Using VASP at the vdW-DF2 level, we search for the strain along [010] under uniaxial stress at which As2Se3 (C2/m) attains a minimum direct gap of 0.719 eV, to within 0.007 eV. The geometries used here were obtained from earlier relaxations with HSE06+D3. The settings considered here are limited to -2, -1, 0, +1 and +2 %.

At 0 %, the first run returns 0.689 eV.

This falls short of the target, and a single run does not indicate the direction of change, so a second run is performed at -1 %, giving 0.717 eV. The result agrees with 0.719 eV to within the tolerance, so the search ends here, after two runs in total.